**Matching a required band gap within a set of crystals that contain hafnium**

Among 8 crystals that contain hafnium, a crystal with a band gap of 2.88 eV, within 0.20 eV, was sought. Candidates were calculated one after another using r2SCAN in GPAW. These calculations started from structures that had already been relaxed with PBE. For each candidate, the mean atomic mass was known beforehand:

<table>
<tr><th>candidate</th><th>structure</th><th>mean atomic mass (u)</th></tr>
<tr><td>Hf4CN3</td><td>C2/m</td><td>96.0</td></tr>
<tr><td>HfMoCN</td><td>P3m1</td><td>75.1</td></tr>
<tr><td>Hf2GeO6</td><td>C222</td><td>58.4</td></tr>
<tr><td>HfSi3O8</td><td>Immm</td><td>32.6</td></tr>
<tr><td>HfSnO4</td><td>P-4m2</td><td>60.2</td></tr>
<tr><td>HfCoSi2Ge2</td><td>R3m</td><td>73.1</td></tr>
<tr><td>KLaHf2O6</td><td>Amm2</td><td>63.1</td></tr>
<tr><td>Y2Hf2O7</td><td>Fd-3m</td><td>58.8</td></tr>
</table>

Earlier results for crystals that contain hafnium showed that those with a higher mean atomic mass mostly had a smaller band gap. This guided the choice of candidates.

The search began with HfCoSi2Ge2, whose band gap came out as 0.00 eV.

To bring the value up toward the target, Hf2GeO6 was taken next for its lower mean atomic mass of 58.4 u. The result was 4.89 eV.

The last two results, joined by a straight line, suggested a mean atomic mass of about 64.4 u. The next run was therefore for KLaHf2O6, at 63.1 u, and gave 4.09 eV.

Outcome of the search: no match. Following the results and the rule used to choose candidates, the mean atomic mass of the wanted crystal was expected to lie between 63.1 u and 73.1 u. No untried candidate was in that window. The closest value, 4.09 eV, came from KLaHf2O6.